Here is our question. Which of 14 crystals of space group Cm that contain nitrogen has a density of 5.70 g/cm³, within 0.10 g/cm³? We calculate the density for one candidate at a time, using PET-OMAD-S in UPET.

Here are the candidates with their mean atomic mass. These values are known in advance.

| candidate | mean atomic mass (u) |
|---|---|
| AlIn5As2N4 | 67.2 |
| AlB5N6 | 13.8 |
| Y2GaN3 | 48.3 |
| Al2InN3 | 35.1 |
| Ga3As2N | 62.2 |
| Al2PN | 24.7 |
| Sc2Al3GaN6 | 27.1 |
| B4PN3 | 14.5 |
| Al4Ga4P7N | 38.6 |
| Sc3AlGaN5 | 30.2 |
| Ta5VN3 | 110.9 |
| In4As2PN | 81.8 |
| AlGa6InN8 | 42.0 |
| Al4Ga3InN8 | 34.0 |

The mean atomic mass is a good guide here. For crystals of space group Cm that contain nitrogen, earlier results show that a higher mean atomic mass mostly means a higher density. We choose candidates with this in mind.

The search starts at AlB5N6. There the density is 3.46 g/cm³. This falls short of the target. Next we look for a higher mean atomic mass. We take Al2InN3, whose mean atomic mass is 35.1 u. It yields 4.87 g/cm³. A straight line through the last two results puts the target at a mean atomic mass of about 47.6 u. Of the remaining candidates, Y2GaN3 comes nearest (48.3 u), and it gives 5.35 g/cm³. A linear estimate from the last two results places the target near a mean atomic mass of 57.9 u. The closest remaining candidate is Ga3As2N, at 62.2 u, giving 5.64 g/cm³. This crystal is the one we wanted. The search ends after four runs.